For Au5Sn (R32), the pressure is varied until the calculated lattice parameter c equals 14.40 Å within 0.03 Å. All runs use HSE06 in the unnamed plane-wave code. Calculations are available only at the settings 0, 5, 10, 15 and 20 GPa.

The first run, at 0 GPa, gives 14.69 Å.

The value so far is too high. Since pressure usually shortens the lattice parameters, the next run used 5 GPa, which gave 14.52 Å.

A linear estimate from the last two results places the target near 8.5 GPa. The closest setting that can be used is 10 GPa, and it yields 14.38 Å.

This meets the target of 14.40 Å within the tolerance, and the search concludes after three runs.